**Setting biaxial strain in the (010) plane so that Zr5HfN6 (C2/m) has the wanted volume per atom**

The aim is to find the biaxial strain in the (010) plane at which Zr5HfN6 (C2/m) has a volume per atom of 11.702 Å³, to within 0.020 Å³. The runs use PET-OMAD-S in UPET 0.3.1. The settings available for the runs are -0.75, 0, +0.75 and +1.5 %, and no others.

The first run, at +1.5 %, gives 11.930 Å³.

So far the result is too high. We know that stretching a crystal usually gives it more volume, so the next run uses 0 %. It gives 11.707 Å³. The value lies within the tolerance of the target, so no further runs are needed.